# Search over pressure for a specified mean nearest-neighbour distance of Pd2Ru3Si3Ge2 (Cmmm)

The aim is to find the pressure that brings the mean nearest-neighbour distance of Pd2Ru3Si3Ge2 (Cmmm) to 2.557 Å, within a tolerance of 0.001 Å. The calculations are carried out with PBEsol in the unnamed plane-wave code. It should be recorded that runs were possible at 0, 1.5, 3 and 4.5 GPa and at no other settings.

A first calculation was made at 3 GPa. It gave 2.555 Å. Since the value so far is too low and pressure usually brings the atoms closer together, the search continued with 1.5 GPa. This run gave 2.560 Å. No available setting gives a result within the tolerance. The two settings on either side of the target of 2.557 Å are 1.5 GPa and 3 GPa, and the closer of them is 3 GPa, which gave 2.555 Å. Linear interpolation between their results indicates a setting of about 2.4 GPa.